I looked for a crystal among 12 crystals that contain tungsten whose effective hole mass is 0.684 mₑ, allowing 0.020 mₑ either way, using PBE+D3(BJ) in GPAW 26.7.0 on one candidate at a time. The band gap of each candidate is known from earlier calculations:

```json
[
  {"candidate": "W3MoTe4Se4 (Cm)", "band gap (eV)": 0.6},
  {"candidate": "WMoTe2SeS (Pmn2_1)", "band gap (eV)": 0.6},
  {"candidate": "W2MoTeS5 (Cm)", "band gap (eV)": 0.8},
  {"candidate": "W2SeS3 (Cm)", "band gap (eV)": 0.9},
  {"candidate": "WMoSe3S (Cm)", "band gap (eV)": 0.8},
  {"candidate": "W2Mo2Se7S (Pm)", "band gap (eV)": 0.8},
  {"candidate": "W4SeS7 (P3m1)", "band gap (eV)": 0.7},
  {"candidate": "Cu2WS4 (I-42m)", "band gap (eV)": 1.4},
  {"candidate": "WMo3S8 (P-6m2)", "band gap (eV)": 0.8},
  {"candidate": "Cu2WSe2S2 (Fmm2)", "band gap (eV)": 1.2},
  {"candidate": "W2Mo2TeS7 (P3m1)", "band gap (eV)": 0.3},
  {"candidate": "WMo3Se2S6 (Pmm2)", "band gap (eV)": 0.8}
]
```

I rely on a trend seen in earlier results for crystals that contain tungsten: those with a larger band gap mostly have a smaller effective hole mass.

Starting with WMoSe3S, I obtain an effective hole mass of 0.857 mₑ. Too high, so I move to a larger band gap and pick Cu2WSe2S2 (1.2 eV). The result is 0.700 mₑ. That matches the target of 0.684 mₑ, so the search ends here after two runs.